Using biaxial strain in the (100) plane to adjust the mean nearest-neighbour distance of Mg2ZnHgO4 (P4/mmm)

Our task is to find the biaxial strain in the (100) plane that brings the mean nearest-neighbour distance of Mg2ZnHgO4 (P4/mmm) to 2.2139 Å, within 0.0020 Å. Each trial is a calculation with MACE-MPA-0, run in MACE. Not every setting can be computed. The runs are limited to 0, +0.5, +1 and +1.5 %.

A first calculation at 0 % gives 2.2560 Å. The first setting tried was the outermost one available. The value it produced was too high. Only one direction is left open. The next run uses +0.5 % and returns 2.2413 Å. From the last two points, a straight line predicts the target at roughly +1.43 %. At +1.5 %, the nearest available setting, we get 2.2141 Å. This meets the target of 2.2139 Å within the tolerance. The search took three runs.